The question here is at which biaxial strain in the (0001) plane the density of ZnCuSe2 (R3m) reaches 5.44 g/cm³, within 0.01 g/cm³. It is answered with r2SCAN calculations in GPAW 26.7.0. Calculations for this entry are available only at -2, -1, 0, +1 and +2 %.

The search begins at 0 %, where the result is 5.56 g/cm³. So far the result is too high. It is known that stretching a crystal usually lowers its density, so +2 % is the natural next step, and it gives 5.44 g/cm³. The result lies within the allowed deviation from the target, so the search ends after two runs.